Using PET-MAD-S 1.6+D3(BJ) in UPET 0.3.1, I searched for the biaxial strain in the (110) plane that gives ZnAl2Se4 (I-42m) a density of 4.255 g/cm³, within 0.010 g/cm³. Only the settings -2, -1, 0, +1 and +2 % can be calculated here.

I start at 0 %, which gives 4.391 g/cm³. The value so far is too high. Since stretching a crystal usually lowers its density, I moved to +2 %, which gave 4.249 g/cm³. The run at +2 % gives 4.249 g/cm³ and meets the target of 4.255 g/cm³, after two runs in all.